One at a time, 15 crystals of space group I-4 that contain tellurium are examined with PET-OMAD-S in UPET to find a crystal whose bulk modulus comes to 51.7 GPa, within 1.0 GPa. The table below lists the candidates together with their volume per atom, as obtained in earlier calculations.

```json
[
  {"candidate": "GaInHgTe4", "volume per atom (Å³)": 32.4},
  {"candidate": "AlGaHgTe4", "volume per atom (Å³)": 31.5},
  {"candidate": "GaInCdTe4", "volume per atom (Å³)": 32.6},
  {"candidate": "Ga2CdTe4", "volume per atom (Å³)": 31.3},
  {"candidate": "InTlTeS4", "volume per atom (Å³)": 26.0},
  {"candidate": "In2HgTe4", "volume per atom (Å³)": 34.3},
  {"candidate": "AlAgSiTe4", "volume per atom (Å³)": 29.6},
  {"candidate": "AlTlHgTe4", "volume per atom (Å³)": 33.0},
  {"candidate": "Tl2CdTe4", "volume per atom (Å³)": 35.0},
  {"candidate": "AlGaAg2Te4", "volume per atom (Å³)": 30.0},
  {"candidate": "CdCu2GeTe4", "volume per atom (Å³)": 28.2},
  {"candidate": "ZnGa2Te4", "volume per atom (Å³)": 29.5},
  {"candidate": "Li2GaInTe4", "volume per atom (Å³)": 30.9},
  {"candidate": "AlInCu2Te4", "volume per atom (Å³)": 28.3},
  {"candidate": "AgAuHgSiTe4", "volume per atom (Å³)": 30.6}
]
```

The choice of candidates is guided by a trend seen in earlier results for crystals of space group I-4 that contain tellurium, in which a larger volume per atom is mostly accompanied by a lower bulk modulus. For In2HgTe4, the first crystal examined, the result is 22.9 GPa. With the value below the target, CdCu2GeTe4 is chosen for its smaller volume per atom of 28.2 Å³. Its result is 51.0 GPa. CdCu2GeTe4 meets the target with 51.0 GPa, after two runs.